We look for the biaxial strain in the (0001) plane that brings the band gap of MnSe (R-3m) to 0.714 eV, with a tolerance of 0.020 eV. Each run uses PBE in Quantum ESPRESSO 7.5. You can run the calculation only at -2, -1, 0, +1 and +2 %.

The search begins at 0 %, which gives 0.609 eV. This lies too low. To learn which way the value moves, a second run at -1 % follows, giving 0.505 eV. The last two runs, joined by a straight line, suggest about +1.0 %. The closest available choice is +1 %, and it yields 0.705 eV. That meets the target within the tolerance. The search ends here, after three runs.

For reference, the table below repeats each run from this section in the order in which it was performed.

| strain (%) | band gap (eV) |
|---|---|
| 0 | 0.609 |
| -1 | 0.505 |
| 1 | 0.705 |